My goal was a band gap of 1.254 eV for Si (diamond), within 0.050 eV, by adjusting the thickness of a hydrogen-capped film with (311) faces. I did the calculations in the unnamed code at the r2SCAN level. I can't choose the setting freely. The runs can be done at 6.6, 9.8, 13.1 and 16.4 Å and at no other values.

I started at 16.4 Å and got 1.107 eV. The value from my first run was too low, and that run had used the last setting available in that direction. That left one side only, so I tried 9.8 Å and got 1.520 eV.

The target lies between the results at 9.8 Å and 16.4 Å, so I tried 13.1 Å, which is between them. It gave 1.249 eV. This meets the target of 1.254 eV within the tolerance, and I ended the search after three runs.

I have put all of these runs in a table below, in the order they were done.

```
thickness (Å)  band gap (eV)
16.4                   1.107
9.8                    1.520
13.1                   1.249
```